## Searching among crystals of the CsCl type for a crystal with a target maximum zone-centre phonon frequency without LO shift

The task is to find, among 12 crystals of the CsCl type, one with a maximum zone-centre phonon frequency without LO shift of 299.5 cm⁻¹ ± 6.0 cm⁻¹. Candidates are calculated one after another with SevenNet-l3i5 in SevenNet 0.13.0.

For each candidate, the table lists the volume per atom obtained in earlier calculations.

```json
[
  {"candidate": "MgRh", "volume per atom (Å³)": 15.29},
  {"candidate": "ScRu", "volume per atom (Å³)": 16.61},
  {"candidate": "MnZn", "volume per atom (Å³)": 13.51},
  {"candidate": "AuMo", "volume per atom (Å³)": 17.24},
  {"candidate": "MnAl", "volume per atom (Å³)": 12.80},
  {"candidate": "TiCu", "volume per atom (Å³)": 14.60},
  {"candidate": "VMn", "volume per atom (Å³)": 11.88},
  {"candidate": "AlCo", "volume per atom (Å³)": 11.63},
  {"candidate": "TiZn", "volume per atom (Å³)": 15.59},
  {"candidate": "FeNi", "volume per atom (Å³)": 11.28},
  {"candidate": "TiCo", "volume per atom (Å³)": 13.20},
  {"candidate": "FeCo", "volume per atom (Å³)": 11.48}
]
```

In earlier results for crystals of the CsCl type, those with a larger volume per atom mostly had a lower maximum zone-centre phonon frequency without LO shift. This trend is used to decide which candidate to try next. The first candidate is TiZn, with a maximum zone-centre phonon frequency without LO shift of 223.4 cm⁻¹. Since the value is too low, the next crystal should have a smaller volume per atom. The choice is MnAl, at 12.80 Å³, and it yields 305.1 cm⁻¹. That is within the tolerance, so this is the crystal the search was meant to find.